For Mo (bcc), runs with PBE in Quantum ESPRESSO search for the biaxial strain in the (001) plane that brings the mean nearest-neighbour distance to 2.7544 Å, within 0.0020 Å. Runs are possible only at 0, +0.8, +1.6 and +2.4 %.

The search begins at +0.8 %, with a result of 2.7452 Å. It is known that stretching a crystal usually moves its atoms apart. With the current value too low, that points to +1.6 %, and the run there gives 2.7553 Å. The target of 2.7544 Å is met within the tolerance, and the search is complete after two runs.